# Crystals that contain aluminium: selection by formation energy

Which of 11 crystals that contain aluminium has a formation energy of -1.2511 eV/atom, within 0.1000 eV/atom? To answer this, the formation energy is calculated for one candidate at a time with PBEsol in VASP. The table below gives the mean atomic mass of each candidate, which is available in advance.

```
candidate      structure  mean atomic mass (u)
Al2GaInAs3N         Amm2                    60
LaAlGa2O6             R3                    40
AlP          zinc blende                    29
Y3AlN4              P3m1                    44
Al7Co               C2/m                    31
VAl6GaO12             R3                    24
Al2GaN3           Cmc2_1                    28
ScAl2GaO6           Pmma                    26
TaNbAl12W2          Pmmm                    60
Al2Ga4Sb3P3           Pm                    66
Al5Ni2AgRu          Pmm2                    51
```

Guided by earlier results for crystals that contain aluminium, in which a higher mean atomic mass mostly came with a higher formation energy, the search picks its candidates accordingly.

For the first candidate, Al5Ni2AgRu, the formation energy comes out as -0.0330 eV/atom. Because the last result is too high, Al7Co is chosen next for its lower mean atomic mass, 31 u. It yields -0.0848 eV/atom. Since the result exceeds the target, the next candidate is VAl6GaO12, with a lower mean atomic mass of 24 u. Its result is -2.8608 eV/atom. From a straight line through the two latest points, a mean atomic mass of about 28 u is expected to meet the target. Next comes Al2GaN3, whose mean atomic mass of 28 u is the closest available, with a result of -1.2199 eV/atom. This crystal is therefore the one sought, and the search ends.